This search looks for a crystal with a substitution energy of 2.23 eV, within 0.06 eV, among 8 mercury-doped crystals. Each candidate is calculated separately with PET-OMat-S as implemented in UPET 0.3.1.

For each candidate, the change in volume per atom from earlier calculations is given in the following table.

| candidate | crystal structure | defect | change in volume (%) |
|---|---|---|---|
| CdTe | zinc blende | Hg-doped, cell of 32 atoms | 0.1 |
| In2Au | antifluorite | Hg-doped, cell of 24 atoms | 3.4 |
| Ga5As4P | Cm | Hg-doped, cell of 30 atoms | 1.3 |
| TiNbAl2Ru4 | P4/mmm | Hg-doped, cell of 32 atoms | 1.6 |
| In4Sb3As | P-43m | Hg-doped, cell of 32 atoms | -0.3 |
| Al5Co2 | P6_3/mmc | Hg-doped, cell of 28 atoms | 2.8 |
| TaNbAl6 | C2/m | Hg-doped, cell of 24 atoms | 1.5 |
| Ti2NbAl9 | C2/m | Hg-doped, cell of 24 atoms | 2.1 |

The selection relies on a trend seen in earlier results for mercury-doped crystals: a larger change in volume per atom mostly accompanies a higher substitution energy.

The search begins with Hg-doped CdTe, which gives 0.63 eV. As the result lies below the target, Hg-doped Al5Co2 is chosen next for its larger change in volume per atom of 2.8 %. It yields 2.24 eV. The value is within the tolerance of the target, so this is the crystal that was looked for, and two runs were needed.